Search over share of Ga replaced by Al for a target shear modulus in GaN (zinc blende)

For GaN (zinc blende), we vary the share of Ga replaced by Al until the shear modulus matches 121.9 GPa within 1.0 GPa. All runs use r2SCAN in VASP. The available settings are limited to 0, 25, 50, 75 and 100 %.

A first run at 0 % gives a value of 110.8 GPa. Because the first run already sits at the end of the available range and its result is too low, the search continues on the one remaining side with 50 %, which yields 118.7 GPa. A straight line through the last two runs reaches the target at about 70 %. The nearest available setting is 75 %, which gives 124.2 GPa. The search ends without a match. The neighbouring settings 50 % and 75 % bracket the target of 121.9 GPa, yet both results lie outside the tolerance. 75 % comes closest, at 124.2 GPa, and a straight line between the two results crosses the target near 65 %.